On the strain along [001] under uniaxial stress required for a given minimum optical phonon frequency of SiGeO4 (Cmmm)

To find the strain along [001] under uniaxial stress at which SiGeO4 (Cmmm) has a minimum optical phonon frequency of 188.21 cm⁻¹ (within 0.90 cm⁻¹), I ran a series of PBEsol calculations in VASP. No settings other than -2.4, -1.2, 0, +1.2 and +2.4 % can be used for the runs.

At 0 %, the calculation gives 181.51 cm⁻¹.

Too low, but with only one run the direction is unknown. A run at -1.2 % gave 177.23 cm⁻¹.

Drawing a straight line through the two most recent points puts the target near +1.9 %, so the next run is at +2.4 %, the closest setting available, and it yields 190.33 cm⁻¹.

The results at 0 % and +2.4 % are on either side of the target. A run at +1.2 %, in between, gave 185.93 cm⁻¹.

This concludes the search without success. The results for +1.2 % and +2.4 % lie on either side of the target of 188.21 cm⁻¹, and no setting exists between them, but both miss the tolerance. Closest is +2.4 %, which gives 190.33 cm⁻¹. Linear interpolation puts the target at approximately +1.8 %.